Si11C (Pm): biaxial strain in the (001) plane required for a target volume per atom

We seek the biaxial strain in the (001) plane at which the volume per atom of Si11C (Pm) reaches 18.41 Å³ within 0.03 Å³, using calculations with PBE in VASP. Computations were restricted to -1, -0.5, 0, +0.5 and +1 %.

A first run at 0 % gives 18.54 Å³. As stretching a crystal usually gives it more volume and the result so far is too high, the search moves to -1 %, giving 18.25 Å³. A straight line through the last two runs reaches the target at about -0.45 %. The nearest available setting, -0.5 %, gives 18.39 Å³. This is within tolerance of the target, and the search ends.